## Tuning the band gap of Al5InAs3P3 (P1) by adjusting the strain along [100] under uniaxial stress

The question is simple: for which strain along [100] under uniaxial stress does the band gap of Al5InAs3P3 (P1) come to 1.22 eV, within a margin of 0.01 eV? Calculations with PBEsol in GPAW supply the answer. The calculations can only be run at a fixed set of settings, however: 0, +1.2, +2.4 and +3.6 %.

At +2.4 %, the starting point, the result is 1.28 eV. This is above the target, but one run alone cannot say in which direction to move. A second run at +3.6 % gives 1.23 eV. That is within the tolerance, so the search stops here.